One of 10 crystals that contain calcium is to be identified whose density comes to 3.979 g/cm³, within 0.100 g/cm³. The candidates are calculated in turn with PET-OMAD-S in UPET.

For all candidates the mean atomic mass is available in advance. It is listed below.

| candidate | structure | mean atomic mass (u) |
|---|---|---|
| Sr2CaN2 | I4/mmm | 49 |
| CaMg2As2 | P-3m1 | 48 |
| Ca3CdF8 | Pm-3m | 32 |
| CaNi2Ge2 | I4/mmm | 61 |
| CaI2 | Pnnm | 98 |
| Ca3BiAs | Pm-3m | 81 |
| Sr3CaS4 | Pm-3m | 54 |
| CaMg2Te3 | P-3m1 | 79 |
| CaAlInTe2S2 | C2 | 72 |
| CaTl3 | Cu3Au type | 163 |

Within crystals that contain calcium, those with a higher mean atomic mass have in earlier results mostly shown a higher density. The next candidate is chosen with this in mind.

1. The search begins with CaNi2Ge2. Its density is 6.259 g/cm³.
2. The value lies above the target. Choosing a lower mean atomic mass, the next candidate is Ca3CdF8 at 32 u, giving 4.027 g/cm³.

The crystal sought has thereby been found, after two runs in total.